Which biaxial strain in the (001) plane gives TiSi2O6 (C222) a strain normal to the plane of -0.836 %, within 0.200 %? Calculations with r2SCAN, carried out in VASP 6.6.1, settle this. Runs can be carried out at -1.5, -0.75, +0.75 and +1.5 %, and at no other setting.

A first run at -0.75 % gives 0.932 %. So far the value is too high. The relevant fact is that a crystal that is stretched in a plane usually gets thinner across it. Accordingly, +1.5 % is tried next. Its result is -1.931 %. A linear estimate based on the two most recent runs gives about +0.64 %. The nearest setting available is +0.75 %, and the result there is -0.961 %. This meets the target of -0.836 % within the tolerance. Three runs were needed in total.